Which of 9 crystals that contain lanthanum has an effective electron mass of 0.663 mₑ, within 0.020 mₑ? Candidates are calculated one at a time with vdW-DF-C09 in SIESTA. Structural relaxation had been carried out beforehand with PBE.

Earlier calculations provide the minimum direct gap for all candidates, as listed below.

| candidate | structure | minimum direct gap (eV) |
|---|---|---|
| La3BiCl4O4 | I4mm | 3.90 |
| La2YSc3O9 | P-3m1 | 2.68 |
| La2LuAlO6 | Pm | 3.93 |
| La3LuCl4O4 | I4mm | 4.20 |
| LaLu2YO6 | R32 | 3.39 |
| KLaZr2O6 | Imm2 | 3.58 |
| LaYAl2O6 | R32 | 4.55 |
| LaYSc2O6 | R32 | 3.93 |
| NaLaTi4Pb2O12 | P-42m | 1.78 |

Among crystals that contain lanthanum, a larger minimum direct gap has mostly gone together with a larger effective electron mass in earlier results, and the choice was made accordingly. Starting with LaYAl2O6, the calculated effective electron mass is 1.287 mₑ. The value exceeds the target. Next is La2YSc3O9, whose minimum direct gap is smaller, at 2.68 eV. The result is 0.663 mₑ. This crystal is therefore the one that was looked for.